### Searching crystals of space group Pm for a target formation energy

The task is to find, among 11 crystals of space group Pm, a crystal whose formation energy lies within 0.0300 eV/atom of -0.3509 eV/atom. Candidates are calculated one after the other with PBE+D3(BJ) in GPAW.

Values of the volume per atom for all candidates come from earlier calculations and are shown here.

| candidate | volume per atom (Å³) |
|---|---|
| Nb2Bi2Te3Se5 | 27.602 |
| Mo4SeS7 | 17.566 |
| HfSnTe2S2 | 26.964 |
| Sn2Se3S | 24.697 |
| ZrTi2SnS8 | 20.283 |
| InSb3Te3Se3 | 28.345 |
| W2Mo2Se5S3 | 18.878 |
| HfTiTe2Se2 | 24.662 |
| ZrHfTeSeS2 | 24.690 |
| Na2PH2Cl | 16.245 |
| HfSnTe2Se2 | 28.399 |

Since earlier results for crystals of space group Pm show a larger volume per atom mostly going with a higher formation energy, the volume per atom is used to guide the choice.

For the first candidate, ZrTi2SnS8, the calculated formation energy is -1.2302 eV/atom. This is too low, so a crystal with a larger volume per atom is next: InSb3Te3Se3, whose volume per atom is 28.345 Å³. It gives -0.2268 eV/atom. A straight line through the last two results puts the target at a volume per atom of about 27.348 Å³. Of the candidates left, Nb2Bi2Te3Se5 comes nearest (27.602 Å³), and it gives -0.3669 eV/atom. With this, the search has found the crystal it was looking for after three runs.